**A screen of films that contain oxygen for a chosen electron affinity**

The aim was to identify which of 15 films that contain oxygen had an electron affinity of 3.589 eV within 0.100 eV. Candidates were calculated one after the other with r2SCAN in the unnamed code.

For each candidate, the band gap had been obtained in earlier calculations. These values are shown below.

| candidate | crystal structure | film | band gap (eV) |
|---|---|---|---|
| SnPbO3(110) | Cmcm | 6.2 Å | 2.2 |
| GaInO3(001) | C2/m | 5.9 Å | 1.2 |
| MgZnO2(010) | Pmc2_1 | 16.8 Å | 2.2 |
| ScGaCu2O4(11-20) | P-3m1 | 6.2 Å | 1.3 |
| NaNbO3(11-20) | R3c | 5.5 Å | 3.8 |
| WSiO4(110) | I4_1md | 4.3 Å | 0.9 |
| SrBi2O6(11-20) | P-31m | 11.1 Å | 1.3 |
| SiO2(100) | P4_32_12 | 7.5 Å | 6.5 |
| Bi2SeO6(110) | Ccce | 5.3 Å | 3.5 |
| Mg5Zn2O7(001) | C2/m | 13.2 Å | 2.5 |
| SrW2O6(010) | C2/m | 8.8 Å | 2.0 |
| TiZnO3(0001) | R-3 | 9.2 Å | 3.6 |
| MgZn4O5(110) | I4/mmm | 4.3 Å | 1.6 |
| LiNbO3(0001) | R-3 | 4.7 Å | 4.6 |
| SrTiO3(100) | I4/mcm | 11.1 Å | 2.9 |

Previous results on films that contain oxygen showed the band gap and the electron affinity mostly moving in opposite directions, those with a larger band gap having a smaller electron affinity. This guided the search. The search started with GaInO3(001) and obtained 5.619 eV. This result was too high, so a crystal with a larger band gap was taken next: TiZnO3(0001), with 3.6 eV, gave 3.027 eV. A linear estimate from the last two results indicated a band gap of about 3.1 eV. The nearest remaining candidate, SrTiO3(100) (2.9 eV), yielded 3.589 eV. This crystal was therefore identified as the one sought, and the search ended after three runs.